This memo describes a search among 12 crystals of four elements for a crystal whose effective electron mass is 0.65 mₑ, within 0.04 mₑ. Each candidate is calculated in turn with PBEsol in GPAW. Structural relaxation was done in advance with PBE, and these calculations start from the relaxed structures. Previous calculations provide the band gap for all candidates, summarised here.

| candidate | structure | band gap (eV) |
|---|---|---|
| AlGa2SbAs2 | Cm | 0.323 |
| Cs2SnPbCl6 | P4/mmm | 1.321 |
| ZnAg2SiSe4 | I-4 | 0.658 |
| GePb2SeS2 | P3m1 | 0.449 |
| ZrSi2GeO8 | Pm | 1.457 |
| ScBBi2O6 | R3 | 2.858 |
| ZnCdSn2O4 | Pm | 0.634 |
| LaYAl2O6 | P-3m1 | 3.311 |
| Ba2TiPbO6 | P4mm | 0.811 |
| Li3TaTe4O12 | P1 | 2.982 |
| AlGaBP3 | C222_1 | 1.113 |
| Si2GeSnO8 | P3 | 2.737 |

In earlier results for crystals of four elements, the band gap and the effective electron mass mostly rise together, so that a larger band gap tends to mean a larger effective electron mass. The candidates are picked with this in mind.

We start with AlGaBP3, which gives 0.34 mₑ.

The result is below the target. We therefore move to a crystal with a larger band gap, namely ZrSi2GeO8 (1.457 eV), which gives 0.62 mₑ.

The result lies within the tolerance, which makes this the crystal the search set out to find.